For ZnSe (P4/nmm), we seek the biaxial strain in the (001) plane that yields a volume per atom of 22.21 Å³ to within 0.03 Å³, by means of PET-MAD-S 1.6+D3(BJ) calculations in UPET. Runs are available exclusively at -3, -1.5, 0, +1.5 and +3 %, and no intermediate settings were examined.

The search begins at 0 %, where the value is 22.12 Å³. The result to date is too low. It is established that stretching a crystal usually gives it more volume, so the search continues with +3 %, for which a value of 22.29 Å³ is obtained. The last two runs, joined by a straight line, indicate a setting of about +1.6 %. The nearest available choice is +1.5 %, returning 22.22 Å³. Agreement with 22.21 Å³ is thus achieved within the tolerance, concluding the search after three runs.